Which of 12 crystals of space group Cm has a minimum direct gap of 4.38 eV, within 0.06 eV? The minimum direct gap is calculated for one candidate at a time. The calculations use r2SCAN in GPAW.

For each candidate, the mean nearest-neighbour distance has already been calculated. The values are collected below.

| candidate | mean nearest-neighbour distance (Å) |
|---|---|
| In8AsP7 | 2.558 |
| Ge2Bi2Te4S | 2.725 |
| AlGaIn8As10 | 2.566 |
| Si7Ge5 | 2.379 |
| Ga4As3P | 2.417 |
| Ge2Sb2Te3S2 | 2.601 |
| In5AsP4 | 2.562 |
| Ge3Sn2Se4S | 2.589 |
| Sc2GeSnO7 | 1.875 |
| Al3In2SbAs4 | 2.517 |
| ZnCd3S4 | 2.436 |
| ZnHgS2 | 2.409 |

Among crystals of space group Cm, a larger mean nearest-neighbour distance mostly goes with a smaller minimum direct gap. Earlier results show this. We use it to pick the next candidate.

First comes Si7Ge5. Its result is 0.86 eV. The result is below the target. A crystal with a smaller mean nearest-neighbour distance is needed. Sc2GeSnO7 has a mean nearest-neighbour distance of 1.875 Å, and it gives 4.40 eV. The value lies within the tolerance. The crystal we wanted has been found.